The question was at which strain along [010] under uniaxial stress the volume per atom of PdPtTe2Se2 (Pm) comes to 21.914 Å³, within 0.010 Å³. I answered it by calculations with PBEsol in SIESTA. The calculations can only be carried out at -1.2, 0, +1.2 and +2.4 %, so the answer is limited to these settings.

The first run, at 0 %, gave 21.950 Å³. With the result too high, I relied on the fact that stretching a crystal usually gives it more volume. That points towards -1.2 %, which gave 21.884 Å³. Neither -1.2 % nor 0 % gives a result within the tolerance, although these two settings are neighbours and their results lie on either side of 21.914 Å³. Of the two, -1.2 % comes closest with 21.884 Å³. Interpolating linearly between them would put 21.914 Å³ at about -0.7 %.